**Effective hole mass of crystals of 5 elements: search for a target value**

Among 13 crystals of 5 elements, one with an effective hole mass of 1.2 mₑ (tolerance 0.1 mₑ) is sought. Each candidate is calculated in turn at the r2SCAN level in VASP.

Values of minimum direct gap for each candidate, from earlier calculations, are listed below.

| candidate | minimum direct gap (eV) |
|---|---|
| CuAgHgSiS4 (I-4) | 0.6 |
| ZnCu2SiSe3S (P1) | 1.3 |
| LiLaZrHfO6 (I-4) | 4.3 |
| KBe2BCl2O3 (R32) | 6.4 |
| HfCd2Cu4SnS8 (Amm2) | 0.7 |
| MgZrCdGeO6 (R3) | 3.8 |
| ZnCuAgSiSe4 (I-4) | 0.7 |
| Zn2CdSnTe2Se2 (Cmm2) | 1.5 |
| Sn6Pb2Te2Se5S (Pm) | 1.1 |
| YSc8Ga2InN12 (C2/m) | 0.9 |
| CsRbAgSbCl6 (F-43m) | 2.7 |
| MgCdGePbO6 (R3) | 1.1 |
| ZrSi3GeSnN8 (R3m) | 1.4 |

In earlier results for crystals of 5 elements, minimum direct gap and effective hole mass mostly increase together. Candidates are chosen accordingly.

The search starts with ZnCuAgSiSe4, which gives 0.3 mₑ.

Since the value is below the target, CsRbAgSbCl6 is chosen next for its larger minimum direct gap of 2.7 eV. It yields 0.4 mₑ.

The result falls short of the target. The next candidate has a larger minimum direct gap: LiLaZrHfO6 (4.3 eV), which gives 1.2 mₑ.

The crystal therefore matches the target, and no further candidates are needed.